Goal: a band gap of 3.779 eV, within 0.200 eV. Candidates: 13 crystals of space group P31c. Method: PBEsol in VASP, one candidate per run. Here is the mean nearest-neighbour distance for each candidate, taken from earlier calculations.

```
candidate   mean nearest-neighbour distance (Å)
Si3Ge3N8                                  1.764
Ge3Sb4                                    2.697
Sn3N4                                     2.030
KAlGeO4                                   1.916
Mg3SiGe2N6                                1.820
Si3P4                                     2.240
Ge3As4                                    2.471
AlGa2Ag3S6                                2.405
KAlSiO4                                   1.832
Si3Sb4                                    2.612
Si3N4                                     1.732
Hf3Si3N8                                  1.818
Ge3P4                                     2.336
```

Earlier results for crystals of space group P31c give a useful rule. A larger mean nearest-neighbour distance mostly comes with a smaller band gap. So the mean nearest-neighbour distance guides the choice.

We start with Si3P4. The result is 0.708 eV.

The result is below the target. Next: a crystal with a smaller mean nearest-neighbour distance, namely Si3N4 (1.732 Å). Result: 4.543 eV.

A straight line through the last two results reaches the target at a mean nearest-neighbour distance near 1.833 Å. The closest candidate still left is KAlSiO4 (1.832 Å), which gives 4.524 eV.

Above the target. Next candidate: KAlGeO4, with a larger mean nearest-neighbour distance of 1.916 Å. Result: 3.800 eV.

This is the crystal we wanted. It took four runs.